## Films that contain tellurium: looking for a chosen electron affinity

Among 11 films that contain tellurium, we want one whose electron affinity comes to 3.904 eV, within 0.050 eV. Calculations run one candidate at a time with PBE in GPAW. The geometries come from an earlier relaxation with LDA. From earlier calculations, the band gap is already known for every candidate:

<table>
<tr><th>candidate</th><th>crystal structure</th><th>film</th><th>band gap (eV)</th></tr>
<tr><td>GaInTe2(11-20)</td><td>R-3m</td><td>4.2 Å</td><td>0.43</td></tr>
<tr><td>ScIn3Te4(100)</td><td>–</td><td>8 Å, Te at the surface</td><td>0.64</td></tr>
<tr><td>Mg2CdHg2Te3S2(010)</td><td>Cm</td><td>4.4 Å</td><td>2.28</td></tr>
<tr><td>HgZnTe2(11-20)</td><td>R3m</td><td>4.4 Å</td><td>1.81</td></tr>
<tr><td>ScIn3Te2Se2(100)</td><td>–</td><td>8 Å, Se at the surface</td><td>0.86</td></tr>
<tr><td>MgCdTe2(11-20)</td><td>P3m1</td><td>9.1 Å</td><td>2.19</td></tr>
<tr><td>ZnCd2Te2Se(010)</td><td>Imm2</td><td>4.3 Å</td><td>1.74</td></tr>
<tr><td>Bi2TeO2(100)</td><td>I4/mmm</td><td>3.9 Å</td><td>0.88</td></tr>
<tr><td>ScIn3Te2S2(100)</td><td>–</td><td>8 Å, S at the surface</td><td>0.91</td></tr>
<tr><td>CdTe(10-10)</td><td>wurtzite</td><td>3.9 Å</td><td>1.82</td></tr>
<tr><td>GaIn3Te4(100)</td><td>I-42m</td><td>4.1 Å</td><td>0.39</td></tr>
</table>

Earlier results for films that contain tellurium show that those with a larger band gap mostly have a smaller electron affinity, which helps choose where to look next.

1. Our first calculation is for Bi2TeO2(100) and gives 3.607 eV.
2. That is too low, so a crystal with a smaller band gap is next: GaInTe2(11-20), whose band gap is 0.43 eV. It gives 4.686 eV.
3. Drawing a straight line through the last two points, the target should sit at a band gap near 0.76 eV. The closest remaining candidate is ScIn3Te2Se2(100) at 0.86 eV, which gives 4.549 eV.

No candidate left to try has a band gap between 0.86 eV and 0.88 eV, which is where the results so far and the search rule place the wanted crystal. The search therefore ends without finding it. For reference, the closest value was 3.607 eV, for Bi2TeO2(100).